Which biaxial strain in the (0001) plane brings the minimum direct gap of Mo2Se3S (P3m1) to 1.37 eV, within 0.02 eV? PBE+D3(BJ) calculations in GPAW give the answer. The only available settings are -1.5, -0.75, 0, +0.75 and +1.5 %.

First run at 0 %: 1.19 eV. The result is too low. To find the direction, a second run is made at +0.75 %, which gives 1.11 eV.

A straight line through the last two runs reaches the target at about -1.69 %. The nearest available setting, -1.5 %, gives 1.36 eV. The target, 1.37 eV, is reached within tolerance, so the search ends here after three runs.